# Pressure required for a target mean nearest-neighbour distance in TiB2 (P6/mmm)

The question addressed is at which pressure the mean nearest-neighbour distance of TiB2 (P6/mmm) comes to 1.950 Å, within 0.001 Å. It is answered with PBE calculations in VASP. Only the settings 0, 1.5, 3 and 4.5 GPa are available for runs.

At 0 GPa, a value of 1.961 Å is obtained in the first run.

The value obtained so far is too high. Since pressure usually brings the atoms closer together, 1.5 GPa was run next, and 1.958 Å was obtained.

The last two runs, joined by a straight line, point to about 5.5 GPa. The nearest setting that can be used is 4.5 GPa, where 1.951 Å is found.

The result is close enough to 1.950 Å, so the search is ended. In total, three runs were made.